The target is a maximum gap near the Fermi level of 1.793 eV within 0.060 eV. Candidates are 9 point defects in crystals that contain tin, calculated successively with GFN1-xTB in tblite 0.8.0. Earlier calculations give the distance to the site's neighbours of each candidate:

| candidate | crystal structure | defect | mean distance to neighbours (Å) |
|---|---|---|---|
| Si5SnC6 | R3 | 10% In | 2.212 |
| Si4Ge5Sn | Imm2 | As-doped, cell of 30 atoms | 2.488 |
| Si7SnC8 | R3m | 12.5% B | 2.047 |
| Si5Ge6Sn | C2 | Sb-doped, cell of 48 atoms | 2.669 |
| Si7Ge8Sn | Cm | Sb-doped, cell of 32 atoms | 2.664 |
| Si6SnC7 | R3m | 4.76% N | 1.952 |
| Si3SnC4 | R3m | Ge-doped, cell of 32 atoms | 1.962 |
| Si4SnC5 | R3m | Ge-doped, cell of 30 atoms | 2.005 |
| Si5SnN8 | Pm | 12.5% O | 1.683 |

Earlier results show that point defects in crystals that contain tin with a larger distance to the site's neighbours mostly have a smaller maximum gap near the Fermi level. The selection follows this trend.

1. For Ge-doped Si3SnC4, the first candidate, the maximum gap near the Fermi level is 1.689 eV.
2. Too low. A smaller distance to the site's neighbours is needed, so Si6SnC7 with 4.76% N (distance to the site's neighbours 1.952 Å) is calculated, giving 1.464 eV.
3. Si6SnC7 with 4.76% N departs from the expected trend, moving away from the target. Factors beyond the distance to the site's neighbours matter, and the search continues. To raise the result, the next candidate has a smaller distance to the site's neighbours: Si5SnN8 with 12.5% O at 1.683 Å, yielding 1.804 eV.

This crystal fulfils the requirement, and the search is complete after three runs.